**Biaxial strain in the (110) plane as a control on the mean nearest-neighbour distance of GeO2 (rutile)**

The aim is to find the biaxial strain in the (110) plane at which GeO2 (rutile) attains a mean nearest-neighbour distance of 1.8682 Å, to within 0.0010 Å. Calculations with PBEsol in Quantum ESPRESSO provide the answer. We restrict the runs to -2.25, -1.5, -0.75 and 0 %, and no intermediate settings are computed.

Starting at -2.25 %, we find 1.8588 Å. The current result is too low, and stretching a crystal usually moves its atoms apart. The next run therefore uses -1.5 % and yields 1.8677 Å. This meets the target of 1.8682 Å within the tolerance, so no further runs are needed.